# Finding a crystal with a given effective electron mass among crystals that contain cobalt

The task is to find which of 13 crystals that contain cobalt has an effective electron mass of 1.70 mₑ, within 0.07 mₑ. For this, the effective electron mass of one candidate after another is calculated with r2SCAN, using VASP 6.6.1. The table below gives the minimum direct gap for each candidate, as obtained in earlier calculations.

```
candidate              minimum direct gap (eV)
Hf4CoIr3Sb4 (P-43m)                        1.3
CaCo2Se4 (spinel)                          1.1
CaCo2S4 (spinel)                           1.3
Na3In2CoO6 (C2/m)                          2.2
CoRh2O4 (spinel)                           1.0
ZrCoSb (half-Heusler)                      1.9
VCoSi (half-Heusler)                       1.4
NaLuCo4O8 (F-43m)                          1.7
MgCo2O4 (Pmmn)                             1.4
Nb2Co2SiGe (P-4m2)                         1.5
In2CoAg3O6 (C2/m)                          1.4
ZrCoAs (half-Heusler)                      2.2
NaLaCo4O8 (F-43m)                          1.8
```

Among crystals that contain cobalt, a larger minimum direct gap has mostly been found together with a larger effective electron mass in earlier results. The search is guided by this rule.

1. The calculation is first made for ZrCoAs, giving 2.22 mₑ.
2. The result lies above the target. For this reason ZrCoSb is taken next, as its minimum direct gap is smaller (1.9 eV). A value of 1.64 mₑ is obtained.

This result lies within the tolerance, and the search among the crystals is stopped here after two runs.